## Control of the strain normal to the plane of Ba2MgWO6 (Fm-3m) by biaxial strain in the (001) plane

At which biaxial strain in the (001) plane does the strain normal to the plane of Ba2MgWO6 (Fm-3m) reach 1.427 %, within 0.100 %? We answer this with optB88-vdW calculations in SIESTA. The accessible settings are restricted to -1.6, -0.8, +0.8 and +1.6 %.

The first run, at −0.8 %, gives 0.681 %.

The result so far is too low. Given that a crystal that is stretched in a plane usually gets thinner across it, −1.6 % is run next and yields 1.366 %.

This is within tolerance of the target, and no further runs are needed.